On the choice of strain along [001] under uniaxial stress that gives Hf4Si2GeSnO16 (P-4m2) a desired transverse strain

The question here is at which strain along [001] under uniaxial stress the transverse strain of Hf4Si2GeSnO16 (P-4m2) reaches -0.263 %, within 0.050 %, and calculations with PBEsol in VASP are used to answer it. Runs are possible at no settings other than -1.6, -0.8, +0.8 and +1.6 %, so the question can be answered only to within the spacing of this set.

We begin at -1.6 %, where the calculation gives 0.502 %. It is known that a crystal that is stretched in one direction usually shrinks across it. With the current value too high, this fixes the side on which the search must continue, and the run with +0.8 % returned -0.254 %. The value is within the tolerance, so the search stops at this point.